# Finding the pressure that gives Cu5Ir (R-3m) a set lattice parameter a

SIESTA calculations with PBE guide the search. The target is a lattice parameter a of 4.3207 Å for Cu5Ir (R-3m), within 0.0030 Å. We vary the pressure. The runs exist for 0, 1.5, 3 and 6 GPa, and for no other settings.

We start at 6 GPa. The result is 4.2958 Å. Our current result is too low. Because pressure usually shortens the lattice parameters, we choose 3 GPa next. That run gives 4.3206 Å. This is close enough. We end the search here.